For PdSe2 (Pa-3), the share of Se replaced by Te that gives a mean nearest-neighbour distance of 2.68 Å within 0.01 Å is determined with MACE-MPA-0, using MACE. Calculations can be carried out at 0, 25, 50, 87.5 and 100 % and at no other settings.

The initial calculation is performed at 25 % and yields 2.57 Å. The value lies below the target. To establish the direction, a further run is made at 50 %, which gives 2.68 Å. This is within the tolerance, and the search ends after two runs.